Which of 16 crystals of three elements has a minimum direct gap of 4.640 eV, within 0.200 eV? I calculate the minimum direct gap with PBE+D2 in Quantum ESPRESSO, one candidate at a time. The geometries were fixed in advance by a relaxation with r2SCAN, and these calculations used them as they were.

As a guide, here is the known mean atomic mass of each candidate.

```
candidate         mean atomic mass (u)
Al2InN3 (Cmc2_1)                 35.13
Si2GeO6 (C222)                   24.98
Al2BN3 (P6_3mc)                  17.80
Y2Si2O7 (C2/m)                   31.45
NaSnN (P6_3mc)                   51.90
Sc2BN3 (P6_3mc)                  23.79
In2Si2O7 (C2/m)                  36.16
Li4HN (I4_1/a)                    7.13
V2CdO6 (C2/m)                    34.48
SiGe3O8 (C2/m)                   31.16
SiSn3O8 (C2/m)                   42.68
YAlO3 (R32)                      32.78
In2BN3 (P6_3mc)                  47.08
TiRuO3 (R3c)                     39.39
SiGeO4 (P2_1/c)                  27.45
SiGe5N8 (Pm)                     35.95
```

Among crystals of three elements, a higher mean atomic mass mostly goes with a smaller minimum direct gap, as earlier results show. This tells me which candidate to try.

I start with YAlO3, whose minimum direct gap comes out as 4.311 eV. Since the value is too low, I choose a crystal with a lower mean atomic mass, namely SiGe3O8 at 31.16 u. Its result is 2.440 eV. The result for SiGe3O8 moved away from the target, against the rule of thumb, so the mean atomic mass is not all that counts. I carry on with the search. Since the value is too low, I choose a crystal with a lower mean atomic mass, namely Al2BN3 at 17.80 u. Its result is 4.628 eV. This candidate is the one I wanted, found after three runs.